### Ni6As2P (P-6): setting the volume per atom by adjusting the biaxial strain in the (0001) plane

You wanted to know what biaxial strain in the (0001) plane brings the volume per atom of Ni6As2P (P-6) to 11.743 Å³, give or take 0.010 Å³. I ran PBEsol calculations in VASP 6.6.1 to find out. The calculations can only be run at 0, +0.75, +1.5 and +2.25 %.

At 0 %, the starting point, the result was 11.705 Å³. Because stretching a crystal usually gives it more volume, a value that is too low tells you which side of the range to search. I therefore went to +0.75 % and got 11.766 Å³. None of the available settings gets within the tolerance. The target of 11.743 Å³ sits between the results for 0 % and +0.75 %, adjacent settings, and the better of them is +0.75 % with 11.766 Å³. A linear interpolation suggests the target would be reached at about +0.47 %.